This page records a search for the biaxial strain in the (001) plane that brings the band gap of CsCdCl3 (cubic perovskite) to 1.49 eV (tolerance 0.01 eV), using PBEsol+D3 in GPAW. Runs are possible at 0, +1.5, +3 and +4.5 % and at no other settings.

First run: 0 %, result 1.67 eV. Since the starting setting was already an extreme one and the result was too high, I could only move in one direction. The next run, with +1.5 %, gives 1.60 eV.

By a straight line through the two latest results the target lies at about +3.9 %. At +4.5 %, the closest available, I get 1.49 eV. This meets the target of 1.49 eV within the tolerance, and I stopped after three runs.